The target is a mean nearest-neighbour distance of 2.52 Å for Zn4TeSe3 (P-43m), within 0.01 Å, and the setting to find is the pressure. The runs used PBE in Quantum ESPRESSO. Runs are possible only at 0, 2, 4 and 8 GPa.

The first run, at 2 GPa, gives 2.49 Å.

The value so far is too low. Since pressure usually brings the atoms closer together, the next run was 0 GPa, which gave 2.52 Å. That meets the target: at 0 GPa the value is 2.52 Å, after two runs.